## Search for the pressure at which Sr3SbAs (Pm-3m) reaches a given band gap

At which pressure does the band gap of Sr3SbAs (Pm-3m) reach 0.24 eV, within 0.01 eV? Calculations with PBEsol in GPAW 26.7.0 answer this. Each run must use one of the following settings: 0, 0.5, 1, 1.5 and 2 GPa.

Run 1 at 0 GPa: 0.15 eV. The first run was made at an end of the range, and its value falls short of the target. This leaves settings on one side only, and 0.5 GPa, run next, gives 0.18 eV. The linear estimate from the last two runs is about 1.50 GPa. The next run uses the nearest available setting, 1.5 GPa, and gives 0.24 eV. This is within the tolerance, so the search ends.